### Searching crystals that contain zirconium for a desired effective hole mass

Among 10 crystals that contain zirconium, we look for one with an effective hole mass of 1.94 mₑ, within 0.05 mₑ, calculating the effective hole mass with r2SCAN in VASP for one candidate at a time. Each candidate's minimum direct gap is already available from earlier calculations, and we list these values here.

| candidate | minimum direct gap (eV) |
|---|---|
| ZrSi2GeO8 (C2/m) | 3.6 |
| ZrTiPb2O6 (I4/m) | 2.7 |
| ZrHf2TiO8 (Cm) | 3.5 |
| Zr2As2S (P-3m1) | 1.1 |
| ZrC (P6_3mc) | 1.0 |
| ZrHf2SnS8 (I-42m) | 1.6 |
| ZrSiO4 (P321) | 5.2 |
| ZrSnS4 (Imma) | 0.7 |
| BaSrZrTiO6 (Pmmm) | 2.8 |
| ZrSn2Pb3O9 (P4/mmm) | 3.1 |

Earlier results for crystals that contain zirconium show that those with a larger minimum direct gap mostly have a larger effective hole mass, and we use this to guide the choice among them. We begin with Zr2As2S, whose effective hole mass comes out at 0.46 mₑ. Being below the target, this calls for a candidate with a larger minimum direct gap. ZrHf2TiO8, at 3.5 eV, gives 2.91 mₑ. A linear estimate from the two latest results points to a minimum direct gap around 2.5 eV, and ZrTiPb2O6 (2.7 eV) is the nearest candidate still left. It gives 0.68 mₑ. From a linear estimate based on the last two results, the target corresponds to a minimum direct gap near 3.2 eV. The closest remaining candidate is ZrSn2Pb3O9 (3.1 eV), which yields 1.66 mₑ. At this point the search ends without a match. Going by the results so far and the rule that guided the search, the crystal we are looking for should have a minimum direct gap between 3.1 eV and 3.5 eV, yet none of the untried candidates falls in that range. The closest we came was ZrSn2Pb3O9, with 1.66 mₑ.